This memo sets out a search among 8 crystals of space group Pa-3 for an elastic constant C11 of 356.29 GPa within 10.00 GPa, calculating one candidate at a time with PET-MAD-S 1.6 in UPET 0.3.1. Previous calculations provide the volume per atom for each candidate, as follows.

| candidate | volume per atom (Å³) |
|---|---|
| ZnSe2 | 20.8 |
| PtP2 | 15.7 |
| NiTe2 | 21.9 |
| HgSe2 | 26.1 |
| CdSe2 | 24.8 |
| RuS2 | 15.0 |
| PdTe2 | 25.3 |
| PtTe2 | 24.9 |

Among crystals of space group Pa-3, a larger volume per atom has generally gone with a lower elastic constant C11 in earlier results, and the search is steered accordingly.

The first calculation, for PtTe2, yields 94.21 GPa.

The value falls short of the target. We therefore moved to RuS2, whose volume per atom is smaller at 15.0 Å³, and obtained 374.51 GPa.

The straight line through the two latest results meets the target at a volume per atom of about 15.6 Å³. Among the remaining crystals PtP2, with 15.7 Å³, is closest, and its result is 354.20 GPa.

That identifies the crystal sought. The search is complete after three runs.